# Candidate search for a specified work function among single layers

Calculations with PBEsol in VASP were run on one candidate at a time to find which of 13 single layers had a work function of 7.1 eV, within 0.1 eV.

For each candidate, mean nearest-neighbour distance was available from earlier calculations and is shown here.

| candidate | mean nearest-neighbour distance (Å) |
|---|---|
| Zr2SnTeSe3S2 | 2.6296 |
| Ta2Sn2Se5S3 | 2.5434 |
| SbI2 | 3.2705 |
| NiPS3 | 2.1169 |
| Pt2WSe6 | 2.5072 |
| Pt2WS6 | 2.3838 |
| TaNbS4 | 2.4542 |
| GeSeS | 2.4641 |
| AgF2 | 2.0729 |
| Pt2WO6 | 2.0074 |
| ZrTi3TeSe7 | 2.5578 |
| ReMoTe4 | 2.6820 |
| VMoTe4 | 2.6641 |

Earlier results for single layers showed that those with a larger mean nearest-neighbour distance mostly had a smaller work function. This guided the choice of candidates. The first calculation, for ReMoTe4, gave 4.4 eV. Being too low, the value called for a crystal with a smaller mean nearest-neighbour distance. Pt2WO6, at 2.0074 Å, was chosen and gave 7.1 eV. The tolerance was met with this crystal, and the search ended.